Selecting a crystal by mean nearest-neighbour distance from crystals that contain nitrogen

The question here is which of 9 crystals that contain nitrogen has a mean nearest-neighbour distance of 2.1326 Å, within 0.0100 Å. I calculated the mean nearest-neighbour distance for one candidate at a time with PET-OMat-S in UPET.

The candidates and their known mean atomic masses are as follows.

```
candidate	structure	mean atomic mass (u)
GaAgBrN	R3m	68
SiGe4SnN8	C2/m	39
MnN	zinc blende	34
Al4SbAs2N	Pm	49
Nb2SiN3	P-3m1	43
Y2MoN2O2	P-6m2	48
Zr3VN	Cmcm	68
Ga10As4PN5	Pm	55
ZnSnN2	P3m1	53
```

For crystals that contain nitrogen, earlier results indicate that the mean nearest-neighbour distance is mostly larger where the mean atomic mass is higher. I chose the candidates accordingly.

A first calculation for ZnSnN2 gave 2.0666 Å. The value was too low. Ga10As4PN5 has a higher mean atomic mass (55 u) and gave 2.1343 Å. That places the crystal within the tolerance, and the search among the candidates ended there.